Question: at which biaxial strain in the (0001) plane does the density of BaSrTi2O6 (R3m) reach 5.54 g/cm³, within 0.01 g/cm³? Calculations with PBEsol in VASP answer it. Settings are limited to -0.75, 0, +0.75 and +1.5 %.

At 0 %, the first run gives 5.61 g/cm³. Because stretching a crystal usually lowers its density, a value that is too high points to +0.75 % as the next setting. It gives 5.54 g/cm³. This is within tolerance of the target, so the search ends.